Which of these 12 crystals that contain phosphorus has a volume per atom of 13.58 Å³, to within 0.90 Å³? To find out, we calculate the volume per atom for one candidate at a time, using rev-vdW-DF2 in CP2K. The table below lists the mean atomic mass of each candidate, which is already known:

```
candidate	mean atomic mass (u)
InP (rock salt)	73
B3As2P (Imm2)	36
AlInSbP (P3m1)	74
TaP (I4_1md)	106
Ga2PCl (P-6m2)	51
BaPbPI (Pmm2)	126
K2Pb2SbP (P3m1)	108
ZnCdAsPS6 (P1)	48
P3N5 (Imm2)	20
TiRuP (P-62m)	60
Al2SbP (P-4m2)	52
In5As3P2 (R3m)	86
```

Earlier results for crystals that contain phosphorus show that those with a higher mean atomic mass mostly have a larger volume per atom as well. We can use this to guide our choice among the candidates.

First we take AlInSbP, for which the volume per atom is 27.94 Å³. Since the value exceeds the target, the next candidate should have a lower mean atomic mass. The calculation for B3As2P, whose mean atomic mass is 36 u, gives 13.20 Å³. That is within the tolerance, which means we have found the crystal we wanted.